At which biaxial strain in the (0001) plane does the density of InGe2SbTe5 (P3m1) reach 6.260 g/cm³, within 0.010 g/cm³? Calculations with r2SCAN+rVV10 in VASP are used to answer this. Calculations are available at -2.4, -1.2, 0, +1.2 and +2.4 % and at no other settings.

The first run, at -1.2 %, gives 6.415 g/cm³. So far the result is too high. It is known that stretching a crystal usually lowers its density, and this points the search toward +1.2 %. The value there is 6.312 g/cm³. Drawing a straight line through the two latest points, one expects the target at roughly +2.4 %. At +2.4 %, the nearest setting available, the calculation gives 6.263 g/cm³. Since this falls within the tolerance, the search is complete.